The aim is to find the strain along [110] under uniaxial stress at which Zr3GeO8 (I-42m) has a transverse strain of 0.3 %, to within 0.1 %. The runs use rigid-ion Morse in LAMMPS 22 Jul 2025. Calculations can be done at -2, -1, +1 and +2 % and at no other setting.

We start at -2 % and get 0.8 %.

So far the result is too high. We know that a crystal that is stretched in one direction usually shrinks across it. That points to -1 %, which gives 0.4 %. Good enough. The search is finished.